# ReMoSe4 (P-6m2): choosing the pressure to reach a given volume per atom

This section determines the pressure at which ReMoSe4 (P-6m2) has a volume per atom of 18.8 Å³, to within 0.1 Å³, using PBE+D3(BJ) calculations in GPAW 26.7.0. I could run the calculations only at the following settings: 0, 1.5, 3 and 4.5 GPa.

I began at 0 GPa, which gave 19.3 Å³. It is known that pressure lowers the volume per atom. Because the current value was too high, this pointed to 1.5 GPa as the next setting, and the run there gave 18.8 Å³. Since this value lies within the tolerance, no further runs were needed, and the search took two runs in total.